There are 9 crystals of three elements to choose from. The target is a volume per atom of 20.0 Å³, with a tolerance of 0.4 Å³. The candidates are calculated one after another with r2SCAN+D3(BJ)-ATM in the unnamed code.

The mean atomic mass does not need to be calculated. The table lists it for every candidate.

<table>
<tr><th>candidate</th><th>structure</th><th>mean atomic mass (u)</th></tr>
<tr><td>Ti3WO8</td><td>Immm</td><td>38</td></tr>
<tr><td>Ti3NbGe2</td><td>I4mm</td><td>64</td></tr>
<tr><td>NbCu3Se4</td><td>P-43m</td><td>75</td></tr>
<tr><td>HfTiN2</td><td>Pmmn</td><td>64</td></tr>
<tr><td>H3CF</td><td>P2_1/c</td><td>7</td></tr>
<tr><td>AlCuO2</td><td>P6_3/mmc</td><td>31</td></tr>
<tr><td>MgGeO3</td><td>R-3</td><td>29</td></tr>
<tr><td>NbCu3S4</td><td>P-43m</td><td>51</td></tr>
<tr><td>TiZnN2</td><td>P3m1</td><td>35</td></tr>
</table>

Among crystals of three elements, a higher mean atomic mass mostly goes with a larger volume per atom. This is known from earlier results. It helps us choose the next candidate.

First, H3CF is calculated. The result is 8.9 Å³. This result is too low. So the next candidate should have a higher mean atomic mass. I chose NbCu3S4, with a mean atomic mass of 51 u. It gives 20.2 Å³. This crystal meets the target. No further candidates need to be checked.